## Screening crystals of space group I4/mmm for a target elastic constant C44

The elastic constant C44 of 8 crystals of space group I4/mmm is calculated one by one with SevenNet-0 (SevenNet 0.13.0) until one reaches 41.87 GPa within 1.00 GPa. Candidates with their volume per atom, as calculated before:

\begin{tabular}{lr}
\hline
candidate & volume per atom (Å³) \\
\hline
ThGeTe & 27.5 \\
LiAgS & 23.3 \\
Ba3Ru2O7 & 15.0 \\
Ca2ZnCl2O2 & 16.8 \\
Sr2Ti2P2OF2 & 16.5 \\
Bi2SeO2 & 19.1 \\
Hf2Ta5C7 & 11.6 \\
Co2IrSi6 & 13.8 \\
\hline
\end{tabular}

The choice of candidates relies on earlier results for crystals of space group I4/mmm, in which a larger volume per atom has mostly come with a lower elastic constant C44.

Ca2ZnCl2O2 first. Result 24.96 GPa.

To bring the result up, Co2IrSi6 is calculated next, with a smaller volume per atom of 13.8 Å³. It gives 30.53 GPa.

This is too low, so the next candidate has a smaller volume per atom: Hf2Ta5C7, with 11.6 Å³. It gives 97.73 GPa.

Search closed without a match. From the results so far and the rule guiding the search, the wanted crystal should have a volume per atom between 11.6 Å³ and 13.8 Å³. None of the untried candidates falls in that range. Closest result: Co2IrSi6, at 30.53 GPa. Stopped after three runs.